## Selecting crystals of space group P1 that contain nitrogen by lattice parameter a

The lattice parameter a of 12 crystals of space group P1 that contain nitrogen is calculated one by one with PET-MAD-S 1.6+D3(BJ) in UPET 0.3.1 until one comes to 4.619 Å within 0.070 Å.

The candidates and their mean atomic masses, known in advance:

```
candidate      mean atomic mass (u)
MgZn3Si2Ge2N8                  33.4
MgZnSiGeN4                     30.8
Zn4SiGeSn2N8                   44.5
ScGaIn2N4                      50.0
Al3InB2N6                      25.1
Al2Ga3InN6                     38.5
Mg3ZnSi2Ge2N8                  28.2
Al10GaBN12                     21.6
Al3GaB2N6                      21.4
ScAl3B2N6                      19.3
YAl6GaIn4N12                   39.5
Zr2Zn4SiGeN8                   41.0
```

The candidates are crystals of space group P1 that contain nitrogen. Earlier results for crystals of space group P1 that contain nitrogen indicate that a higher mean atomic mass mostly comes with a larger lattice parameter a, and this guides which candidate is tried.

MgZn3Si2Ge2N8 comes first and gives 5.090 Å.

Too high: the search moves to a lower mean atomic mass, choosing Al3InB2N6 (25.1 u). The result is 4.726 Å.

The last two results, joined by a straight line, point to a mean atomic mass of about 22.7 u. Of the remaining crystals, Al10GaBN12 (21.6 u) is nearest, with 5.797 Å.

With Al10GaBN12, the result moved the wrong way despite its mean atomic mass. Other factors play a part, and the search goes on. The next candidate, ScAl3B2N6, has a lower mean atomic mass of 19.3 u and gives 4.587 Å.

Target reached: ScAl3B2N6 gives 4.587 Å, after four runs in total.